# Target formation energy among crystals of space group Fm-3m

Calculations with PW91 in GPAW 26.7.0 are made one candidate at a time to find which of 10 crystals of space group Fm-3m has a formation energy of 0.878 eV/atom, within 0.100 eV/atom. The table lists the volume per atom of the candidates, as obtained in earlier calculations.

| candidate | volume per atom (Å³) |
|---|---|
| BaCaSn2O6 | 13.90 |
| W3Mo | 16.03 |
| Ba2LiAgF6 | 15.50 |
| InW3 | 17.10 |
| WMo3 | 15.86 |
| In3W | 21.57 |
| K2TaNbO6 | 12.98 |
| Li3Ga | 16.24 |
| Sr2HfTiO6 | 13.21 |
| ScTaGe2O6 | 13.02 |

As a guide, earlier data on crystals of space group Fm-3m show that the formation energy is mostly higher for those whose volume per atom is larger.

For Li3Ga, the first candidate, the formation energy comes out as −0.222 eV/atom. Too low. Moving to a larger volume per atom, the next candidate is InW3 (17.10 Å³), with a result of 0.583 eV/atom. Since the value falls short of the target, a crystal with a larger volume per atom is chosen next. This is In3W, at 21.57 Å³, which gives 0.905 eV/atom. This matches the target within the tolerance, so this crystal is the one sought.